We want to find, among 11 crystals that contain zirconium, one whose band gap is 6.96 eV to within 0.20 eV. Each candidate is calculated in turn with PBEsol in the unnamed plane-wave code. From previous calculations we already know the shortest interatomic distance of each candidate. These values are listed here.

\begin{tabular}{lr}
\hline
candidate & shortest distance (Å) \\
\hline
Sr3Zr2O7 (I4/mmm) & 2.061 \\
ZrIr2 (cubic Laves) & 2.597 \\
ZrCl4 (P2/c) & 2.317 \\
ZrGe2 (Cmcm) & 2.588 \\
ZrCu5 (F-43m) & 2.385 \\
BaZrO3 (I4/mcm) & 2.095 \\
ZrSi (Cmcm) & 2.432 \\
ZrO2 (Pca2\_1) & 2.035 \\
ZrIr (CsCl type) & 2.831 \\
SrZrO3 (I4/mcm) & 2.081 \\
CaZrF6 (Fm-3m) & 2.010 \\
\hline
\end{tabular}

For crystals that contain zirconium, earlier results suggest that the shortest interatomic distance and the band gap mostly move in opposite directions, so those with a larger shortest interatomic distance tend to have a smaller band gap. This guides the choice.

1. The search begins with ZrCl4, at 3.69 eV.
2. Because the result is too low, we choose CaZrF6 next, whose shortest interatomic distance of 2.010 Å is smaller. Its value is 7.01 eV.

This crystal meets the tolerance, and the search closes after two runs.